The strain normal to the plane of Ba2SnPbO6 (P4/mmm) should reach 0.97 %, within 0.20 %. The biaxial strain in the (001) plane needed for this is found by PET-OMAD-S calculations in UPET. Calculations are available only at -3, -1.5, +1.5 and +3 %.

At +3 %, the first run yields -1.43 %. Because a crystal that is stretched in a plane usually gets thinner across it, a value that is too low points to the next setting, -1.5 %. It gives 0.85 %. This lies within the tolerance, and the search is complete.